# Ba2CaWS6 (I4/m): adjusting the biaxial strain in the (001) plane to obtain a set mean nearest-neighbour distance

This search looked for the biaxial strain in the (001) plane that gave Ba2CaWS6 (I4/m) a mean nearest-neighbour distance of 2.5393 Å, within 0.0010 Å. The mean nearest-neighbour distance was calculated with PBEsol, using Quantum ESPRESSO. Calculations could be done only for the settings -3, -2, -1 and 0 %, and no values between or beyond these were available.

A first run was made at -3 %. It gave 2.5323 Å. At this point the value was too low. From physics, stretching a crystal usually moves its atoms apart. Following this, -1 % was run next and gave 2.5457 Å. A straight line through the last two runs reached the target at about -2.0 %. The nearest available setting was -2 %, which gave 2.5388 Å. This was within the tolerance of the target, so the search ended.